The workflow calculates the density of 9 crystals of space group Immm, one at a time. It stops when a result lies within 0.100 g/cm³ of 8.723 g/cm³. The calculations use TM in VASP 6.6.1.

The table below gives the known mean atomic mass of each candidate.

| candidate | mean atomic mass (u) |
|---|---|
| Y2ScN3 | 44 |
| IrW3O8 | 73 |
| ScGa2N3 | 38 |
| Hf2SiSnO8 | 53 |
| ScIn2N3 | 53 |
| Hf3SiO8 | 58 |
| ScAl2N3 | 23 |
| SiSnPb2O8 | 57 |
| SiGe2SnO8 | 35 |

In earlier results for crystals of space group Immm, the mean atomic mass and the density mostly rise together. Candidates with a higher mean atomic mass are therefore expected to have a higher density. This guides the choice.

SiGe2SnO8 is calculated first. It gives 5.929 g/cm³.

This result is too low. The next candidate therefore has a higher mean atomic mass. It is SiSnPb2O8, with a mean atomic mass of 57 u. Its result is 7.889 g/cm³.

The value falls short of the target. A crystal with a higher mean atomic mass is chosen next: Hf3SiO8, at 58 u. It gives 8.505 g/cm³.

The target is higher than this result. The next choice is IrW3O8, whose mean atomic mass is higher, at 73 u. It gives 10.690 g/cm³.

The search is complete, and it did not find the wanted crystal. Its mean atomic mass should fall between 58 u and 73 u, given the results and the rule used to choose candidates. No remaining candidate falls there. The closest result, 8.505 g/cm³, belongs to Hf3SiO8. This took four runs in all.